Finding a target density among crystals that contain iron

Which of these 11 crystals that contain iron reaches a density of 7.36 g/cm³, to within 0.30 g/cm³? Candidates were calculated one by one, PBE in VASP.

Candidates with their known mean atomic mass:

```
candidate	structure	mean atomic mass (u)
InFe2H3	P-3m1	38.3
MgFe3O	Pm-3m	41.6
KFeF3	cubic perovskite	30.4
FeSi2	P4/mmm	37.3
Fe3Os	Cu3Au type	89.4
Al3FeCo2	P-3m1	42.4
FeSi	zinc blende	42.0
FeGe	WC type	64.2
Al4FeCo3	Im-3m	42.6
Fe2Rh	P6/mmm	71.5
FeSi	P6/mmm	42.0
```

The choice is guided by earlier results for crystals that contain iron, where a higher mean atomic mass mostly came with a higher density.

First candidate: KFeF3, with a density of 3.51 g/cm³.

Below target, so the next candidate has a higher mean atomic mass: FeGe at 64.2 u. It gives 7.83 g/cm³.

The result is too high. Al4FeCo3, whose mean atomic mass is 42.6 u and so lower, gives 6.08 g/cm³.

Result after three runs: no hit. Based on the values so far and the search rule, the crystal being sought should have a mean atomic mass between 42.6 u and 64.2 u, but none of the untried candidates falls in that range. Closest was FeGe at 7.83 g/cm³.